Problem: which of 13 crystals of space group Imm2 that contain phosphorus has a formation energy of −0.9448 eV/atom, within 0.0300 eV/atom? The formation energy is calculated with SevenNet-l3i5 in SevenNet, one candidate at a time.

Known volumes per atom of the candidates, from earlier calculations, are listed below.

```
candidate	volume per atom (Å³)
Al2GaAsP2	21.620
Ga4InP5	21.881
Nb6AsP5	16.441
AlGa2As2P	22.600
Na3PN2O6	14.430
In8Sb6AsP	34.405
TiMoP2	14.864
Al5AsP4	21.271
Ga5Sb2As2P	25.172
Al5Sb2As2P	25.610
Ta2AsP	16.893
Ga5AsP4	21.326
Zn3Ge3P4F4	18.299
```

For crystals of space group Imm2 that contain phosphorus, earlier results suggest that a larger volume per atom mostly comes with a higher formation energy. The candidates are picked with this in mind.

The first candidate is In8Sb6AsP, with a formation energy of −0.1335 eV/atom. To bring the value down, Ga5AsP4 is taken next, since its volume per atom is smaller (21.326 Å³). The result is −0.4041 eV/atom. Above the target: a smaller volume per atom is needed, and TiMoP2, at 14.864 Å³, gives −0.9666 eV/atom. Since this result meets the target within the tolerance, this crystal is the answer.